We search for the biaxial strain in the (001) plane that brings the Fermi velocity of NbC (rock salt) to 7.814 ×10⁵ m/s ± 0.020 ×10⁵ m/s. All runs use PBE+SOC in FLEUR. All structures had first been relaxed using PBE. The available settings are -0.8, 0, +0.8 and +1.6 %. No other settings can be run.

We start at +0.8 %. The result is 7.880 ×10⁵ m/s.

Too high. A second run at 0 % is needed to see the trend. It gives 7.985 ×10⁵ m/s.

A linear estimate from the last two runs puts the target near +1.30 %. We run at +1.6 %, the closest setting, and get 7.770 ×10⁵ m/s.

The search ends without a match. The target of 7.814 ×10⁵ m/s sits between the results for +0.8 % and +1.6 %. These settings are adjacent, and neither result is close enough. The best is +1.6 %, giving 7.770 ×10⁵ m/s. Interpolating linearly gives an estimate of about +1.28 %.

Runs, in the order they were made:

| strain (%) | mean Fermi velocity (×10⁵ m/s) |
|---|---|
| 0.8 | 7.880 |
| 0 | 7.985 |
| 1.6 | 7.770 |